At which biaxial strain in the (100) plane does PtGe2 (Pnnm) attain a density of 10.39 g/cm³, within 0.01 g/cm³? The question was addressed by a series of PBE calculations in GPAW. The runs are restricted to the settings -1, -0.5, 0, +0.5 and +1 %.

The search was started at 0 %, where a value of 10.36 g/cm³ was obtained. As the result is too low and stretching a crystal usually lowers its density, the search was moved accordingly. With -0.5 %, 10.41 g/cm³ was obtained. Between -0.5 % and 0 %, two adjacent settings, the target of 10.39 g/cm³ is crossed, but neither result is close enough to it. The nearest value is 10.41 g/cm³, for -0.5 %. By linear interpolation, the target would be reached at about -0.30 %.